### Exercise: matching a mean nearest-neighbour distance within a set of crystals that contain germanium

The task is to find, among 10 crystals that contain germanium, a crystal whose mean nearest-neighbour distance is 2.40 Å within 0.03 Å. Each candidate is computed in turn with PBEsol in VASP 6.6.1.

We start from the mean atomic mass, which is known for all candidates:

| candidate | structure | mean atomic mass (u) |
|---|---|---|
| HfCo5NiGe6 | Cmm2 | 74.43 |
| Mg3Ge | P6_3/m | 36.39 |
| Co4NiGe | P-6m2 | 61.18 |
| Cd2WGeO6 | R3 | 57.73 |
| SiGe2 | P3m1 | 57.78 |
| BaIn2SiGe | I4mm | 93.54 |
| Na3Fe3GeO8 | P2/m | 29.14 |
| PdGe2 | I4/mcm | 83.89 |
| Mg4GeC | P4/mmm | 30.31 |
| Y2SiGeO7 | Cm | 35.50 |

Since earlier results for crystals that contain germanium show that a higher mean atomic mass mostly comes with a larger mean nearest-neighbour distance, the mean atomic mass serves as a guide.

The first candidate is Cd2WGeO6, whose mean nearest-neighbour distance comes out as 1.97 Å.

To bring the value up, the next candidate has a higher mean atomic mass: PdGe2 (83.89 u). It returns 2.61 Å.

A straight line through the last two results puts the target at a mean atomic mass of about 75.31 u. Of the remaining candidates, HfCo5NiGe6 (74.43 u) comes nearest and gives 2.42 Å.

Here we have found the crystal in question, and no further run is needed.